**Finding the pressure for a target band gap in Al2InP3 (P3m1)**

The question is at which pressure the band gap of Al2InP3 (P3m1) reaches 1.970 eV, within 0.020 eV. Calculations with GLLB-SC in GPAW answer it. The geometries come from an earlier relaxation with PBE, a separate method. We can run calculations at the following settings only: 0, 2, 4, 6 and 8 GPa.

The first run is at 0 GPa. It gives 2.394 eV.

With the starting setting at the edge of what is available and its result above the target, the search can only proceed in one direction. It moves to 4 GPa, where the calculation returns 2.176 eV.

A straight line through the two latest runs suggests about 7.8 GPa. The run is made at 8 GPa, the closest available setting. It gives 1.981 eV.

This value is close enough to 1.970 eV. The search ends after three runs.